## Volume per atom across crystals of two elements: looking for a match to the target

Using PBEsol+D3(BJ) in VASP 6.6.1, the volume per atom was calculated for one candidate at a time, to find which of 13 crystals of two elements reaches 24.52 Å³, within 0.70 Å³.

We already know the mean atomic mass for all candidates, as shown below.

```
candidate,mean atomic mass (u)
InAs (zinc blende),94.87
CoO (R-3m),37.47
MoSe2 (P6_3/mmc),84.63
Na2S (antifluorite),26.01
In3Se (Cu3Au type),105.86
Li3Au (Fm-3m),54.45
PbSb (rock salt),164.48
PbS (R3m),119.63
Ni2Si (P6_3/mmc),48.49
CaCl2 (rutile),36.99
PbTe (CsCl type),167.40
Fe2Ge (P6_3/mmc),61.44
Al2Cu (P4/mmm),39.17
```

Earlier results for crystals of two elements show that those with a higher mean atomic mass mostly have a larger volume per atom. This guides the choice of the next candidate.

A first calculation for Li3Au yields a volume per atom of 13.84 Å³.

The value falls short, which points to a crystal with a higher mean atomic mass. Next is PbS (119.63 u), giving 24.80 Å³.

So this is the crystal we were after, and no further candidates need checking.